I tried to determine the pressure at which Ta (bcc) reaches a Fermi velocity of 6.246 ×10⁵ m/s, allowing a deviation of 0.030 ×10⁵ m/s. All runs were done with PBE in VASP. I could only run the calculations at 0, 5, 10 and 20 GPa.

For a starting point I chose 0 GPa. This gave 5.885 ×10⁵ m/s. Since I had started at one end of the range and the result was too low, I could only move in one direction. I chose 10 GPa next, and it gave 6.231 ×10⁵ m/s. That is close enough to the target of 6.246 ×10⁵ m/s, and the search ended after two runs.